Setting the mean nearest-neighbour distance of PbBiClO2 (Cmcm) through control of biaxial strain in the (100) plane

The aim is to find the biaxial strain in the (100) plane that brings the mean nearest-neighbour distance of PbBiClO2 (Cmcm) to 2.482 Å within 0.001 Å, using PET-OMat-S+D3(BJ) calculations performed in UPET. The available runs are restricted to the settings -3, -2, -1 and 0 %.

The search starts at 0 %, where the result is 2.491 Å. It is known that stretching a crystal usually moves its atoms apart. With the present value too high, the appropriate next setting is -2 %, and it gives 2.472 Å.

From the last two runs, a linear estimate puts the target at approximately -0.9 %. The next run is therefore at -1 %, the nearest setting available, and gives 2.482 Å. This lies within the tolerance, and the search is complete after three runs.